### Locating a crystal of specified maximum zone-centre phonon frequency without LO shift among crystals with the zinc-blende structure

This entry seeks a crystal with a maximum zone-centre phonon frequency without LO shift of 538 cm⁻¹, within 20 cm⁻¹, among 10 crystals with the zinc-blende structure. Each candidate is calculated in turn with LDA, using GPAW 26.7.0. The bulk modulus of each candidate is known from earlier calculations and is listed below.

```
candidate  bulk modulus (GPa)
GaN                    213.98
SnC                    144.61
TaC                    247.07
InP                     71.80
SiGe                    85.52
InAs                    61.42
ZrC                    160.57
GaP                     92.32
CdTe                    47.14
GaAs                    76.49
```

Earlier results for crystals with the zinc-blende structure show that those with a higher bulk modulus mostly have a higher maximum zone-centre phonon frequency without LO shift. This guides the choice of candidate.

The first calculation, for InP, yields 304 cm⁻¹. The result falls short of the target. The next candidate is therefore ZrC, whose bulk modulus is higher at 160.57 GPa, and it yields 547 cm⁻¹. As the value meets the target of 538 cm⁻¹ within the tolerance, the search ends with this crystal.